At what biaxial strain in the (100) plane does the volume per atom of TiGeO4 (Cmmm) come to 10.57 Å³, within 0.03 Å³? Calculations with PBE in VASP provide the answer. Only a fixed set of settings could be run, namely -2, -1, 0, +1 and +2 %.

A first run at 0 % resulted in 10.25 Å³.

It is known that stretching a crystal usually gives it more volume. Because the current value was too low, this pointed to +1 % as the next setting, and the run there gave 10.42 Å³.

A straight line through the last two runs reaches the target at about +1.9 %. The nearest available setting is +2 %, and it gave 10.58 Å³.

Since this value lies within the tolerance, no further runs were needed, and the search took three runs in total.